For Zn3SeS2 (P3m1), the aim is to find the biaxial strain in the (11-20) plane at which the density comes to 4.482 g/cm³ within 0.010 g/cm³. Calculations with PBE, carried out in VASP, settle the matter. The search is confined to the settings -2.4, -1.2, 0, +1.2 and +2.4 %, since these are the only ones at which a run can be made.

We begin at 0 %, where the calculation gives 4.409 g/cm³. It is known that stretching a crystal usually lowers its density. With the current value too low, this fixes the side on which the search must continue, and the run with -1.2 % returned 4.477 g/cm³. With this value inside the tolerance, the search comes to an end.